**The density of WMoO6 (Pmm2) as a function of biaxial strain in the (010) plane**

Calculations with PET-OMat-S in UPET serve to find the biaxial strain in the (010) plane that brings the density of WMoO6 (Pmm2) to 5.64 g/cm³, to within 0.02 g/cm³. Calculations are available only at -2, -1, 0, +1 and +2 %, so the answer must be chosen from these settings.

The first run, at 0 %, gives 5.44 g/cm³. The value so far is too low. Since stretching a crystal usually lowers its density, the next run uses -2 %, which gives 5.64 g/cm³. The target of 5.64 g/cm³ is thereby reached within the tolerance, after two runs in total.